**Finding the strain along [010] under uniaxial stress that gives Ge2Bi2Te5 (Cm) a chosen density**

We want to find the strain along [010] under uniaxial stress at which Ge2Bi2Te5 (Cm) has a density of 6.85 g/cm³, with a tolerance of 0.01 g/cm³. To do this, we run PBEsol calculations in CP2K at several settings. Keep in mind that the search is limited to the settings -3, -2, -1 and 0 %, because runs can only be carried out at these.

To start, we try 0 %, which gives 6.81 g/cm³. The result so far is too low. Since stretching a crystal usually lowers its density, the next setting should lie on the side that corrects this, so we ran -2 %, which gave 6.92 g/cm³. Assuming the result changes linearly through the last two runs, the target lies at about -0.7 %. Using the nearest possible setting, -1 %, we obtain 6.87 g/cm³. Here the search stops without success. Settings -1 % and 0 % sit next to each other, and their results fall on either side of 6.85 g/cm³, but neither is close enough. The nearer one is -1 %, which gave 6.87 g/cm³. Drawing a straight line between the two results puts the target at roughly -0.7 %.